I ask at which biaxial strain in its plane the film height of W2MoSe2S4 (single layer) reaches 3.326 Å, within 0.006 Å, and answer it with GFN1-xTB calculations in tblite 0.8.0. For this question I am restricted to runs at -3, -1.5, 0, +1.5 and +3 %.

At 0 % the result is 3.291 Å. Too low. To find the direction I need a second point, and at +3 % I obtain 3.232 Å. On a straight line through the last two runs the target lies at about −1.8 %, so I go to −1.5 %, the nearest setting on offer. It gives 3.323 Å. With this value inside the tolerance, the search is complete after three runs.